ZnSe (wurtzite): vary share of Zn replaced by Hg until the lattice parameter b is 7.0805 Å (tolerance 0.0300 Å). Calculated with PET-OMat-S+D3(BJ) using UPET 0.3.1. Runs are available only at 0, 25, 50, 75 and 100 %.

Initial setting 0 %, result 6.9205 Å. Result of the first run is below the target. That run already sat at the limit of the range, so the search can only move one way. 50 % gives 7.2700 Å.

Estimate by straight line: 23 %. Next run at 25 %: 7.0872 Å. That meets the tolerance. No further runs needed.